The task here is to find the share of Ta replaced by Nb that brings the volume per atom of TaNO (P2_1/c) to 10.89 Å³, with a tolerance of 0.01 Å³. The answer comes from calculations with PET-OMat-S using UPET 0.3.1. Calculations are available only at the following settings: 0, 25, 75 and 100 %.

The first run, at 25 %, gives 10.93 Å³.

Too high, then. One result alone does not show the direction, so the next run is at 0 %. The result is 10.87 Å³.

The target of 10.89 Å³ lies between the results for 0 % and 25 %, which are neighbouring settings, but neither result is within the tolerance. The closer of the two is 0 %, at 10.87 Å³. A straight line between the two results reaches the target at about 8 %.